Search over strain along [010] under uniaxial stress for a target volume per atom of HfSiSn2O8 (Cmm2)

This search looks for the strain along [010] under uniaxial stress at which HfSiSn2O8 (Cmm2) reaches a volume per atom of 11.12 Å³, within 0.01 Å³. I ran the calculations with SevenNet-l3i5+D3(BJ) in SevenNet 0.13.0. Only the settings -2.25, -1.5, -0.75 and 0 % are open to me for calculations.

At 0 %, the first result was 11.23 Å³. At this point the result is too high. I know that stretching a crystal usually gives it more volume, so the next setting to try is −0.75 %. It gave 11.16 Å³. A straight line through the last two runs reaches the target at about −1.18 %. The nearest available setting is −1.5 %, which gave 11.10 Å³. I found no setting that gives 11.12 Å³ within the tolerance. The settings −1.5 % and −0.75 % are adjacent, and their results lie on either side of the target without reaching it. Of the two, −1.5 % comes closest with 11.10 Å³. Interpolating linearly, the target would be reached at about −1.25 %.